Calculations with PBEsol in VASP 6.6.1 are used to determine the pressure at which GaAlSb2 (P-4m2) reaches a minimum optical phonon frequency of 50 cm⁻¹, allowing a deviation of 1 cm⁻¹. Calculations are available only at 0, 2, 4 and 6 GPa, so the answer can be given only in terms of these settings.

At 0 GPa, the initial run produces 57 cm⁻¹. With the first run at one end of the range producing a value that was too high, only settings lying on one side were left to examine. Of these, 2 GPa came next, and the result was 50 cm⁻¹. Since this agrees with the target of 50 cm⁻¹ within the tolerance, no further runs are needed.